**Choice of the biaxial strain in the (0001) plane for a given density of Co3RuSi4 (R3)**

Calculations with CHGNet 0.3.0 in the chgnet package are used to find at which biaxial strain in the (0001) plane the density of Co3RuSi4 (R3) comes to 7.16 g/cm³, within 0.01 g/cm³. Calculations can be done at -1.5, -0.75, 0, +0.75 and +1.5 % only.

First run: +1.5 %, giving 6.99 g/cm³. The value so far is too low. Since stretching a crystal usually lowers its density, the next setting is +0.75 %. It gives 7.04 g/cm³. From a straight line through the last two points, the target lies at about -1.05 %. The run at -0.75 % gives 7.13 g/cm³. A straight line through the last two runs reaches the target at about -1.25 %. The nearest available setting is -1.5 %. It gives 7.16 g/cm³. This is within the tolerance, so the search ends.